This search covers 8 films that contain bromine. The target electron affinity is 3.35 eV, with a tolerance of 0.10 eV. One candidate at a time is calculated with PBEsol, using GPAW. The crystal structures had been relaxed beforehand with a different method, PBE.

We already have the band gap of each candidate from earlier calculations. The values are as follows.

```
candidate        crystal structure                     film  band gap (eV)
Cd2AsBr(11-20)                P3m1                    4.5 Å            1.9
Li4BrCl3(10-10)                  –  14 Å, Br at the surface            4.7
Rb2SnBr6(111)                Fm-3m                   12.7 Å            1.4
ZnHgBiBr(11-20)               P3m1                    4.7 Å            1.3
Ca2BrF3(111)                     –  13 Å, Br at the surface            4.2
Li2BrCl(110)                P4/mmm                   16.0 Å            5.3
CuAgBr2(11-20)                P3m1                    8.3 Å            1.2
CsKBr2(11-20)                 R-3m                    9.9 Å            3.8
```

For films that contain bromine, earlier results link band gap and electron affinity. When the band gap is larger, the electron affinity is mostly smaller. This guides the search.

Cd2AsBr(11-20) is the first candidate. It gives an electron affinity of 3.62 eV. The value lies above the target. So the next candidate should have a larger band gap. We take Ca2BrF3(111), whose band gap is 4.2 eV. The result is 3.37 eV. The value meets the target of 3.35 eV. The search ends with this crystal.